Searching among crystals that contain silicon for a target Debye temperature

This search goes through 11 crystals that contain silicon looking for a Debye temperature of 390 K (tolerance 8 K). Each candidate is calculated on its own, using PET-OMat-S in UPET. Earlier calculations give the volume per atom for all candidates, collected in this table.

| candidate | structure | volume per atom (Å³) |
|---|---|---|
| VAlSiC | R3m | 12.0 |
| FeCoNi2Si8 | P4mm | 13.0 |
| Ti3Ir3Si2Ge | P-62m | 15.0 |
| ThNi2Si2 | I4/mmm | 15.9 |
| Si5Pb | C2/m | 23.3 |
| Ni4PdPt3Si8 | Pm | 13.8 |
| Si14SnPb | P-42m | 22.3 |
| HfTa3Si2 | Fmm2 | 16.7 |
| CaSiGe | R3m | 23.5 |
| TaWSi2Ge2 | Amm2 | 15.0 |
| Mg4SiGeSn2N8 | P1 | 12.9 |

For crystals that contain silicon, past results show volume per atom and Debye temperature mostly moving in opposite directions: a larger volume per atom, a lower Debye temperature. That steers the search.

FeCoNi2Si8 goes first and gives 457 K. Since the value exceeds the target, the next candidate is ThNi2Si2, whose volume per atom is larger at 15.9 Å³. Its result is 387 K. That matches 390 K within the tolerance, so this is our crystal.